We look for the biaxial strain in the (0001) plane at which Li2TaNbO6 (R3) has a minimum direct gap of 6.012 eV. A difference of 0.006 eV is allowed. The runs use GLLB-SC in GPAW. We did not relax the structures again. They had been relaxed with PBE before. The available settings are -2, -1, 0, +1 and +2 %. Runs at any other setting are not possible.

We start at +2 %. The result is 5.968 eV. The first run used the setting at one end of the range, and its result was too low. Only settings on one side remain. The next run uses 0 % and gives 6.040 eV.

We draw a straight line through the last two results. It meets the target near +0.8 %. We run at +1 %, the closest setting, and get 6.008 eV. That is within the tolerance, so the search stops here.